At which biaxial strain in the (001) plane does the density of Al4GaSbP4 (Cm) come to 3.320 g/cm³, within 0.008 g/cm³? This is determined here by calculations with GFN1-xTB, carried out in tblite 0.8.0. Runs can be performed at -4.5, -3, -1.5 and 0 %, and at no settings in between.

Starting from -3 %, the first result is 3.269 g/cm³.

At this point the result is too low. It is known that stretching a crystal usually lowers its density. This points the search toward -4.5 %, where the value is 3.323 g/cm³.

The value is close enough to the target, and the search ends after two runs.